Using the unnamed code at the r2SCAN level, I search 11 crystals that contain selenium for a band gap of 2.26 eV, with a tolerance of 0.20 eV, calculating one candidate at a time. The following table lists the mean atomic mass of all candidates, which is known beforehand.

| candidate | mean atomic mass (u) |
|---|---|
| TlSe (I4/mcm) | 141.68 |
| MgCd5Se3S3 (P3m1) | 76.62 |
| SrSeO3 (P2_1/m) | 42.92 |
| Li2SeC2SN2 (P1) | 22.12 |
| In4SeS5 (C2) | 69.86 |
| Mg4TeSe2S (P3m1) | 51.85 |
| InTlSe2 (I4/mcm) | 119.29 |
| ZnIn3Se3S (Pm-3m) | 84.85 |
| ZnSe (wurtzite) | 72.18 |
| Pb5Te2Se2S (R3m) | 148.12 |
| Hf3SnSe8 (P2) | 107.16 |

Since earlier results for crystals that contain selenium mostly pair a higher mean atomic mass with a smaller band gap, I use the mean atomic mass to pick which candidate to try.

For the first candidate, TlSe, the calculation gives 0.38 eV. The value lies below the target, so I select ZnIn3Se3S, with a lower mean atomic mass of 84.85 u. I find 0.00 eV. The value for ZnIn3Se3S runs against the expected trend, so I cannot rely on the mean atomic mass alone. Since the value is too low, the next candidate should have a lower mean atomic mass. I take Li2SeC2SN2 (22.12 u), which yields 4.51 eV. Following a straight line through the last two results, the target should lie near a mean atomic mass of 53.42 u. The closest remaining candidate, Mg4TeSe2S at 51.85 u, gives 2.24 eV. This crystal matches the target of 2.26 eV within the tolerance, so it is the one I was looking for. The search took four runs.